Calculations with r2SCAN+D3(BJ), performed in the unnamed plane-wave code, are used to determine the thickness of a film with (100) faces at which the minimum direct gap of ZnCd2Se2S (I-4m2) equals 1.99 eV to within 0.02 eV. Calculations are available only at the following settings: 4.2, 6.3, 8.4 and 10.5 Å.

A first calculation is made at 8.4 Å and returns 1.94 eV. As the result falls short of the target and its dependence on the setting is not yet known, a second point is taken at 6.3 Å, which gives 1.99 eV. The target of 1.99 eV is thereby met within the tolerance, and the search stops here.